Which biaxial strain in the (0001) plane brings the maximum atomic spin moment of NaCrSe2 (R-3m) to 3.394 μB, give or take 0.004 μB? The answer comes from PBE+U calculations in Quantum ESPRESSO. For the crystal structures, a prior relaxation with r2SCAN was used. At present, the runs are limited to 0, +1, +2 and +3 %.

The first run, at 0 %, gives 3.308 μB. A first run at the edge of the range gave a value that was too low. Because settings remain on one side only, +2 % is tried next. It gives 3.366 μB. By a linear estimate from the last two runs, the target lies at about +3.0 %. Running at +3 %, the nearest available setting, gives 3.396 μB. Since this lies within the tolerance of the target, no further runs are needed.